Matching a wanted density within a set of crystals of space group P3m1 that contain carbon

This brief records a search among 12 crystals of space group P3m1 that contain carbon for a density of 6.111 g/cm³ (tolerance 0.200 g/cm³). Each candidate is calculated in turn with GPAW at the PBEsol level.

The mean atomic mass of each candidate is already known and is listed below.

```
candidate,mean atomic mass (u)
Zr2TaSiC2,69.25
NbWSi3C5,42.11
Al2CS,24.51
HfTa2SiC4,77.06
Nb3Al3C4,40.77
Ta3Al2Mo3C4,77.73
Hf2TaSiC2,98.34
VMoC2,42.73
SnPb3C4,98.54
Ti2TaSiC2,54.80
TaNbMoC3,67.64
BaSiCO,48.36
```

Earlier results for crystals of space group P3m1 that contain carbon show that those with a higher mean atomic mass mostly also have a higher density. This relation guides the choice of the next candidate. For the first candidate, TaNbMoC3, the density comes out as 10.502 g/cm³. The last value being too high, Al2CS follows, with a lower mean atomic mass of 24.51 u. It returns 2.644 g/cm³. A straight line through the last two results puts the target at a mean atomic mass of about 43.54 u. Of the remaining candidates, VMoC2 comes closest (42.73 u), and it gives 7.324 g/cm³. A linear estimate places the target at a mean atomic mass of about 38.01 u. The closest remaining choice, Nb3Al3C4 with 40.77 u, returns 5.472 g/cm³. Being too low, the last result points to a higher mean atomic mass. NbWSi3C5, with 42.11 u, is calculated next and gives 6.087 g/cm³. Since the value is sufficiently close to the target of 6.111 g/cm³, this is the crystal that was being looked for. The search required five runs.